## The minimum direct gap of crystals that contain sulfur and the choice of a candidate

This search covers 10 crystals that contain sulfur. The target is a minimum direct gap of 1.75 eV, within 0.06 eV, calculated with r2SCAN0 in VASP for one candidate at a time. The crystal structures had been relaxed beforehand with a different method, PBE+D3(BJ).

The table below gives the known mean atomic mass of every candidate.

| candidate | structure | mean atomic mass (u) |
|---|---|---|
| BiSbS3 | R3m | 85.38 |
| Hf2TiSe3S3 | P3m1 | 81.99 |
| Ga3InSeS3 | P3m1 | 62.39 |
| HfSnSeS3 | P3m1 | 78.73 |
| SnS2 | CdI2 type | 60.94 |
| W2Mo2SeS7 | Pm | 71.91 |
| PtSnSe2S2 | Pm | 89.31 |
| ZrSnSeS3 | P3m1 | 64.18 |
| GaInSeS | P-6m2 | 73.89 |
| MoS2 | P6_3/mmc | 53.36 |

Among crystals that contain sulfur, a higher mean atomic mass has in earlier results mostly gone with a smaller minimum direct gap. The search makes use of this.

For the first candidate, HfSnSeS3, the minimum direct gap is found to be 3.25 eV. Since the result is too high, BiSbS3 is chosen next for its higher mean atomic mass of 85.38 u. The result is 1.54 eV. A linear estimate places the target at a mean atomic mass of about 84.56 u. Among the remaining candidates, Hf2TiSe3S3 is nearest with 81.99 u, and its result is 1.79 eV. With the target at 1.75 eV, this result is close enough, and the search concludes with this crystal.